**A crystal with a chosen maximum zone-centre phonon frequency without LO shift from among crystals that contain tantalum**

Using VASP with r2SCAN, we calculate the maximum zone-centre phonon frequency without LO shift of 15 crystals that contain tantalum, one at a time, until one reaches 659 cm⁻¹ within 20 cm⁻¹. Earlier calculations provide the following mean nearest-neighbour distances for the candidates.

| candidate | structure | mean nearest-neighbour distance (Å) |
|---|---|---|
| TaVO4 | R-3m | 2.0659 |
| HfTaN2 | P-6m2 | 2.2196 |
| TaS | NiAs type | 2.5163 |
| TaAg | Cmmm | 2.7399 |
| TaSi2 | Fddd | 2.5304 |
| Ta3Si | Pm-3n | 2.6277 |
| Ta6As5P | P-62m | 2.5835 |
| TaPt | P4/mmm | 2.8060 |
| HfTaGe2 | P4/mmm | 2.6495 |
| HfTa2 | cubic Laves | 2.9192 |
| Ta2Ni | antifluorite | 2.5623 |
| TaGe2 | I4/mmm | 2.7649 |
| Ba2TaFeO6 | Fm-3m | 2.1811 |
| TaFeSb | half-Heusler | 2.5619 |
| TaW | Fd-3m | 2.7957 |

In earlier results for crystals that contain tantalum, candidates with a larger mean nearest-neighbour distance were mostly those with a lower maximum zone-centre phonon frequency without LO shift. This informs which one we try next.

Starting with TaPt, we obtain a maximum zone-centre phonon frequency without LO shift of 161 cm⁻¹.

The result is below the target. Next is HfTaN2, with a smaller mean nearest-neighbour distance of 2.2196 Å, giving 658 cm⁻¹.

That matches the target of 659 cm⁻¹, so this is the crystal sought.